At which biaxial strain in the (100) plane does the volume per atom of NaLaTi2O6 (I-42m) reach 11.77 Å³, within 0.04 Å³? Calculations with PBE in GPAW are used to answer this question. Within this study, a crystal can be computed at -2.4, -1.2, 0, +1.2 and +2.4 % only.

The search begins at -1.2 %, where the result is 11.61 Å³.

It is well established that stretching a crystal usually gives it more volume. As the current result was too low, the setting +1.2 % was the sensible next choice, and it returned 11.96 Å³.

A straight line through the previous two results meets the target at approximately -0.1 %. Running at the nearest available setting, 0 %, gives 11.79 Å³.

That is close enough to the target of 11.77 Å³, so the search stops after three runs.